This search covers 13 crystals of space group Pm. The target is a mean nearest-neighbour distance of 2.411 Å, within 0.020 Å. We run PBEsol in VASP for one candidate at a time. Each candidate has a known mean atomic mass. You find it in the following table.

<table>
<tr><th>candidate</th><th>mean atomic mass (u)</th></tr>
<tr><td>BiSbAs2O8</td><td>51</td></tr>
<tr><td>Mg3Cd2Hg5TeSeS8</td><td>88</td></tr>
<tr><td>Si7Ge8Sn</td><td>56</td></tr>
<tr><td>Al2Ga5InAs8</td><td>70</td></tr>
<tr><td>Ga5Tl3C6</td><td>74</td></tr>
<tr><td>PdPt3Ge4</td><td>123</td></tr>
<tr><td>Ga2Sb2AsP3</td><td>69</td></tr>
<tr><td>Mg3CdSe2S2</td><td>51</td></tr>
<tr><td>HgPb3Se4</td><td>142</td></tr>
<tr><td>ZrSiC2</td><td>36</td></tr>
<tr><td>Ti4Nb2C3N3</td><td>38</td></tr>
<tr><td>TaNb2VC2N2</td><td>59</td></tr>
<tr><td>CuSbTe2O8</td><td>47</td></tr>
</table>

We use a trend from earlier results. In crystals of space group Pm, a higher mean atomic mass usually comes with a larger mean nearest-neighbour distance. The first candidate is Ti4Nb2C3N3. The calculation gives 2.135 Å. The result is too low, so we go to a higher mean atomic mass. The next candidate is Ga2Sb2AsP3 (mean atomic mass 69 u). We get 2.410 Å. This is the crystal we were looking for.